We seek the biaxial strain in the (001) plane for which the calculated volume per atom of SiO2 (rutile) equals 7.899 Å³ within 0.030 Å³. All runs use BKS in LAMMPS. Runs can be carried out at -2.4, -1.2, 0, +1.2 and +2.4 %, and at no other setting.

At 0 %, the starting point, the result is 7.625 Å³.
The current value is too low, and stretching a crystal usually gives it more volume. Accordingly, +1.2 % is chosen next. It gives 7.757 Å³.
A straight line through the last two points puts the target near +2.5 %. We run at +2.4 %, the nearest available setting, and obtain 7.894 Å³.
The target is reached within the tolerance after three runs, and the search ends here.